Target: a strain normal to the plane of -0.685 % for AlGaIn4Sb4As2 (Cm), within 0.070 %. Calculations with PBEsol in VASP search over biaxial strain in the (010) plane. Runs can be made at -1, -0.5, +0.5 and +1 % and at no other settings.

The search starts at +0.5 % and gets -0.330 %. It is known that a crystal that is stretched in a plane usually gets thinner across it. With the current value too high, the next setting is +1 %, giving -0.649 %. This is within tolerance of the target, -0.685 %, and the search ends after two runs.